For GaB4N5 (R3m), the question is which biaxial strain in the (10-10) plane gives a band gap of 0.963 eV within 0.040 eV. Each run is a GFN1-xTB calculation in tblite 0.8.0. Calculations are available only at -1, 0, +1 and +2 %.

A first calculation at 0 % yields 0.764 eV. Below target, direction unknown: a run at -1 % gives 0.981 eV. This satisfies the tolerance. No more settings are tried.